Finding the pressure at which Sb2Te3 (R-3m) attains a chosen change in volume per atom

The aim here is to find at which pressure the change in volume per atom of Sb2Te3 (R-3m) comes to -13.976 %, within 0.400 %. I answer this with r2SCAN+D3(BJ) calculations in VASP. Calculations can be carried out only at the following settings: 2, 4, 6 and 8 GPa.

I started the search at 4 GPa, which gave -8.702 %.

The result is too high, but one point cannot show the direction of change, so I added a run at 2 GPa. This gave -5.167 %.

This step went the wrong way, so the next run used 6 GPa, on the opposite side. It gave -11.530 %.

A linear estimate from the last two runs places the target near 7.5 GPa. I therefore ran at 8 GPa, the closest setting available, and obtained -13.884 %.

With this value inside the tolerance, I stopped the search after four runs in total.

Below, each of the runs described above appears in the order in which I performed it.

| pressure (GPa) | change in volume (%) |
|---|---|
| 4 | -8.702 |
| 2 | -5.167 |
| 6 | -11.530 |
| 8 | -13.884 |